# Locating a target volume per atom for NiS (NiAs type) by scanning the biaxial strain in the (0001) plane

Using the unnamed code at the r2SCAN level, we search for the biaxial strain in the (0001) plane that brings the volume per atom of NiS (NiAs type) to 13.539 Å³ within 0.030 Å³. The accessible settings are limited to 0, +1.2, +2.4 and +3.6 %.

We start at +1.2 % and obtain 13.338 Å³. At this stage the result is too low. It is known that stretching a crystal usually gives it more volume. The search therefore moves to +3.6 %, which yields 13.713 Å³. Next comes +2.4 %, the setting closest to the linear estimate of about +2.5 %. It gives 13.520 Å³. This lies within the tolerance of the target, so the search ends after three runs.